# Screening crystals that contain phosphorus for a wanted value of the density

Which of 13 crystals that contain phosphorus has a density of 2.797 g/cm³, within 0.100 g/cm³? The density is calculated for one candidate at a time with PBE in VASP.

The following table lists the candidates with their mean atomic mass, which is known beforehand.

```json
[
  {"candidate": "Ga3In3Sb4AsP (Cm)", "mean atomic mass (u)": 95.5},
  {"candidate": "Al4AsPS3 (P-6m2)", "mean atomic mass (u)": 34.4},
  {"candidate": "MoP2 (P6_3/mmc)", "mean atomic mass (u)": 52.6},
  {"candidate": "Al2Ga2AsP3 (R3m)", "mean atomic mass (u)": 45.2},
  {"candidate": "KLi2PS4 (I-42m)", "mean atomic mass (u)": 26.5},
  {"candidate": "Al3AsP2 (I-4m2)", "mean atomic mass (u)": 36.3},
  {"candidate": "AlSb3P4 (Pmm2)", "mean atomic mass (u)": 64.5},
  {"candidate": "Na4PI2N (P3m1)", "mean atomic mass (u)": 48.8},
  {"candidate": "Zn2GeSbP (P4mm)", "mean atomic mass (u)": 71.2},
  {"candidate": "Ga2InP3 (P6_3mc)", "mean atomic mass (u)": 57.9},
  {"candidate": "AlIn3Sb3P (Pmm2)", "mean atomic mass (u)": 96.0},
  {"candidate": "ZrPtP2Cl2 (P2/m)", "mean atomic mass (u)": 69.9},
  {"candidate": "Ga7AsP6 (R3m)", "mean atomic mass (u)": 53.5}
]
```

The choice of candidates is guided by a trend seen in earlier results for crystals that contain phosphorus: where the mean atomic mass is higher, the density is mostly higher as well.

Candidate 1 is Ga2InP3, giving 4.236 g/cm³.

Since the value is too high, the next crystal should have a lower mean atomic mass. The choice is KLi2PS4, at 26.5 u, and it yields 2.011 g/cm³.

A straight line through the last two results puts the target at a mean atomic mass of about 37.6 u. Of the remaining candidates, Al3AsP2 comes nearest (36.3 u), and it gives 2.776 g/cm³.

That is within the tolerance, so this is the crystal the search was meant to find.